Here the goal is an estimated Vickers hardness of 5.27 GPa, to within 0.20 GPa, and the candidates are 9 crystals of space group P-43m that contain phosphorus. Using PBEsol in GPAW, we calculate them one at a time.

The mean nearest-neighbour distance of every candidate is known from previous calculations. Here they are:

```
candidate  mean nearest-neighbour distance (Å)
In4Sb3P                                  2.674
AlB3P4                                   2.051
Al4As3P                                  2.417
Al3BP4                                   2.163
Al3InP4                                  2.396
Al4Sb3P                                  2.515
Al4AsP3                                  2.387
In4SbP3                                  2.591
AlIn3P4                                  2.444
```

The choice is guided by a pattern seen earlier in crystals of space group P-43m that contain phosphorus. Those whose mean nearest-neighbour distance is larger mostly have a lower estimated Vickers hardness.

In4SbP3 goes first, and its estimated Vickers hardness comes out at 4.22 GPa. That falls short of the target, which points to a smaller mean nearest-neighbour distance. The choice is Al4Sb3P, with a mean nearest-neighbour distance of 2.515 Å, and it comes out at 4.85 GPa. A linear estimate from the last two results points to a mean nearest-neighbour distance near 2.464 Å. Of those still untested, AlIn3P4 is closest at 2.444 Å, and it comes out at 5.31 GPa. That settles it: this crystal is the one we were after.